This record follows a search for the biaxial strain in the (001) plane that brings the mean nearest-neighbour distance of Si11Ge (Cm) to 2.3269 Å, within 0.0020 Å. All runs used LDA in CP2K. Keep in mind that runs exist for -2.4, -1.6, -0.8 and 0 % only.

The search begins with a run at 0 %. The result is 2.3310 Å. We know that stretching a crystal usually moves its atoms apart. With the value too high, the next run uses −1.6 % and gives 2.3128 Å. The target lies between the results at −1.6 % and 0 %, so the next run is at −0.8 %, between the two. It gives 2.3223 Å. For the settings available, 2.3269 Å cannot be hit. It lies between the results of the neighbouring settings −0.8 % and 0 %, and neither is within the tolerance. The nearest result is 2.3310 Å, from 0 %. Drawing a straight line between the two gives about −0.38 % for the target.

For reference, all of these runs are collected in the following table, in the order they were carried out.

```
strain (%)  mean nearest-neighbour distance (Å)
0                                        2.3310
−1.6                                     2.3128
−0.8                                     2.3223
```